### Determination of the biaxial strain in the (0001) plane that sets the band gap of CdCl2 (R-3m)

This section determines the biaxial strain in the (0001) plane for which CdCl2 (R-3m) has a band gap of 3.99 eV, with a tolerance of 0.01 eV. The calculations were done with the unnamed plane-wave code at the r2SCAN+D3(BJ)-ATM level. Calculations are available only at the following settings: -1, 0, +1 and +2 %.

A first calculation at 0 % yields 4.17 eV. Too high. With a single point the direction is undetermined, so +1 % is tried next and gives 4.09 eV. A straight line through the last two runs reaches the target at about +2.2 %. The nearest available setting is +2 %, which gives 4.00 eV. The deviation from the target is within the tolerance, which ends the search.